Using PBE in VASP, the density is calculated candidate by candidate until one of the 10 crystals of the WC type comes within 0.40 g/cm³ of 4.52 g/cm³.

Known values of mean atomic mass for all candidates are listed here.

```
candidate  mean atomic mass (u)
HfC                       95.25
WBi                      196.41
CsAs                     103.92
NdO                       80.12
NbTe                     110.25
KI                        83.00
SiGe                      50.36
FeGe                      64.24
MgI                       75.60
KAg                       73.48
```

Guided by earlier results for crystals of the WC type, the search assumes that a higher mean atomic mass mostly means a higher density.

1. For HfC, the first candidate, the result is 12.02 g/cm³.
2. Too high. The search turns to SiGe, whose mean atomic mass of 50.36 u is lower, and finds 4.58 g/cm³.

This crystal is the one that was looked for, found after two runs.